Among 12 crystals of space group R3m that contain carbon, a crystal with a mean nearest-neighbour distance of 2.0831 Å, within 0.0100 Å, was sought. Candidates were calculated one after another using PBE in VASP.

The table below gives the known mean atomic mass of each candidate.

```
candidate,mean atomic mass (u)
GeSnC8,28.7
Ge4Sn7C3,82.7
TiWMoC2,70.3
Ta3VCrC5,70.6
NbVPC,46.7
ZrSiGeC,51.0
NbWCN,75.7
Ti2MoSi2C5,30.8
VWAsC,80.4
HfSi6Ge3C4,43.8
Zr3GeSnC3,62.6
HfNbCN,74.4
```

Among crystals of space group R3m that contain carbon, a higher mean atomic mass had mostly gone with a larger mean nearest-neighbour distance in earlier results, and the choice was guided by this.

Starting with VWAsC, the result was 2.2300 Å.

Since the last result exceeded the target, Zr3GeSnC3 was tried next, as its mean atomic mass of 62.6 u was lower. It gave 2.2234 Å.

To bring the value down toward the target, NbVPC was taken next for its lower mean atomic mass of 46.7 u. The result was 2.2191 Å.

The result was above the target, so the next candidate had a lower mean atomic mass. This was Ti2MoSi2C5 (30.8 u), which gave 1.9526 Å.

A straight line through the last two results gave about 38.6 u for the mean atomic mass at the target. The candidate left closest to this was HfSi6Ge3C4, at 43.8 u, and it gave 2.0761 Å.

This crystal met the tolerance, and the search ended with it. In total, five runs were made.